Calculations with PBEsol in VASP were used to find at which strain along [001] under uniaxial stress the volume per atom of Al4Ga3InN8 (Cm) came to 11.41 Å³, within 0.01 Å³. Runs were possible only at 0, +0.5, +1 and +1.5 %.

The first calculation was done at 0 % and gave 11.38 Å³. The value so far was too low. Since stretching a crystal usually gives it more volume, the next run used +0.5 %, which gave 11.41 Å³. Since this lay within the tolerance, the search was complete.